Screening films with (110) faces for a chosen electron affinity

Target: an electron affinity of 2.54 eV (tolerance 0.10 eV) among 12 films with (110) faces. I run PBEsol in GPAW on one candidate after another. I collect the band gap of each candidate from earlier calculations in the table below.

| candidate | crystal structure | film | band gap (eV) |
|---|---|---|---|
| Cs2SiF6(110) | Fm-3m | 6.3 Å | 6.503 |
| LiAsSe2(110) | C2/m | 10.9 Å | 0.495 |
| MgS(110) | rock salt | 7.3 Å | 1.806 |
| ZnCdTe2(110) | – | 9 Å, Te at the surface | 1.609 |
| Zn2GeO4(110) | I-42d | 12.6 Å | 1.995 |
| MgO(110) | rock salt | 17.9 Å | 2.211 |
| In5Sb3P2(110) | – | 12 Å, P at the surface | 0.321 |
| CsRbCl2(110) | P4/mmm | 10.1 Å | 4.612 |
| GaCuTe2(110) | I-42d | 4.2 Å | 1.226 |
| ScTaO4(110) | I4_1md | 7.1 Å | 3.368 |
| Si2N2O(110) | – | 9 Å, N at the surface | 3.656 |
| CuCl(110) | zinc blende | 3.8 Å | 1.449 |

For films with (110) faces, earlier results suggest that the electron affinity is mostly smaller where the band gap is larger. I pick candidates on that basis.

Run 1 is CuCl(110), giving 3.29 eV.

The result is too high. Next is MgO(110), with a band gap of 2.211 eV, which is larger. It gives 2.47 eV.

That is the one. I stop here.